# Target mean nearest-neighbour distance of BaBiO3 (C2/m): search over the biaxial strain in the (100) plane

The aim is to find the biaxial strain in the (100) plane at which the mean nearest-neighbour distance of BaBiO3 (C2/m) reaches 2.2952 Å within 0.0010 Å. Each run uses PBE in VASP 6.6.1. Only the settings 0, +1, +2 and +3 % are available for calculation.

The first run, at 0 %, gives 2.2874 Å. The last result was too low. The relevant physical fact is that stretching a crystal usually moves its atoms apart. Accordingly, +2 % was chosen next. This run gave 2.3020 Å.

From a straight line through the last two results, the target lies at about +1.1 %. The next run is at +1 % and gives 2.2953 Å. The deviation from 2.2952 Å is within the tolerance. In total, the search took three runs.